Among 8 crystals of space group P4/mmm, one with a maximum zone-centre phonon frequency without LO shift of 122 cm⁻¹ is sought, within 20 cm⁻¹. The maximum zone-centre phonon frequency without LO shift comes from PET-OMat-S+D3(BJ) runs in UPET 0.3.1, one candidate after the other.

The table lists the volume per atom of each candidate, taken from earlier calculations.

| candidate | volume per atom (Å³) |
|---|---|
| Sc5InN6 | 11.486 |
| Sc5GaN6 | 11.009 |
| CsRbSn2I6 | 47.395 |
| Sc5AlN6 | 10.818 |
| Ba2ZrSnO6 | 14.680 |
| Rb2ICl | 36.148 |
| CsKGe2Cl6 | 28.778 |
| Cs3HI2 | 54.686 |

Earlier results for crystals of space group P4/mmm suggest that a larger volume per atom usually comes with a lower maximum zone-centre phonon frequency without LO shift. The search uses this.

1. Starting with Ba2ZrSnO6 gives 691 cm⁻¹.
2. Too high. Next comes CsRbSn2I6, with a larger volume per atom of 47.395 Å³. Result: 118 cm⁻¹.

That matches 122 cm⁻¹ within the tolerance. The search stops after two runs.